Finding the biaxial strain in the (001) plane that gives AlNiCu2 (P2/m) the in-plane stress we want

We run VASP 6.6.1 with PBE on AlNiCu2 (P2/m) and change the biaxial strain in the (001) plane until the in-plane stress lands on 1.300 GPa, within 0.300 GPa. The settings we can actually compute are -1, -0.5, +0.5 and +1 %, and that is the full list.

Our first try is at -1 %, and it comes out at -3.141 GPa. Right now we are too low. Here the physics helps: more stretching needs more tensile stress. That points us to -0.5 %, which gives -1.522 GPa. The linear estimate from the last two runs puts the target at about +0.37 %. So we go to +0.5 %, the nearest setting we have, which gives 1.434 GPa. That is within the tolerance, so we stop here after three runs.

The table below lists every run from above, in the order we ran them.

```
strain (%)  in-plane stress (GPa)
-1                         -3.141
-0.5                       -1.522
0.5                         1.434
```